The question for this entry: at which pressure does the volume per atom of ReMoTe4 (P-6m2) reach 24.774 Å³, within 0.090 Å³? We answer it with rev-vdW-DF2 calculations in VASP. Runs are possible only at 0, 1, 2 and 3 GPa.

We start at 0 GPa and get 25.487 Å³.
The current result is too high. It helps to recall that pressure lowers the volume per atom. Following that, we moved to 1 GPa, with a result of 24.816 Å³.
This is within the tolerance, and the search is complete after two runs.